Using SevenNet-l3i5 in SevenNet 0.13.0, we calculate the mean nearest-neighbour distance of 10 crystals of space group P3m1 that contain cobalt in sequence until one reaches 2.46 Å within 0.01 Å.

Known values of mean atomic mass for the candidates are as follows.

| candidate | mean atomic mass (u) |
|---|---|
| Fe3Co10Pt | 68 |
| TiTa2AlCo8 | 76 |
| CoRu | 80 |
| AlCo2Ag2Sb | 80 |
| MnCoMo2Ge2 | 75 |
| AlCo2Ag2Bi | 95 |
| AlCo2Ag2As | 73 |
| AlCo2Ag2P | 65 |
| InCoAu2Sb | 138 |
| InCoAu2Bi | 155 |

The choice of the next candidate follows a trend seen in earlier results for crystals of space group P3m1 that contain cobalt: a higher mean atomic mass mostly accompanies a larger mean nearest-neighbour distance.

1. For Fe3Co10Pt, the first candidate, the mean nearest-neighbour distance comes out as 2.44 Å.
2. This is too low, so a crystal with a higher mean atomic mass follows: AlCo2Ag2As, with 73 u. It gives 2.46 Å.

After two runs, this crystal is identified as the one sought.